Target: a minimum direct gap of 2.021 eV for Ge (P4_32_12), within 0.020 eV. Variable: thickness of a hydrogen-capped film with (100) faces. Method: HSE06 in VASP 6.6.1. The geometries come from an earlier relaxation with r2SCAN. The set of possible settings is fixed. It consists of 5.9, 8.9, 11.9 and 14.8 Å.

The search begins at 8.9 Å, with a result of 1.700 eV. This is too low. One run does not show the direction. A second run at 5.9 Å gives 2.029 eV. This lies within the tolerance. The search ends.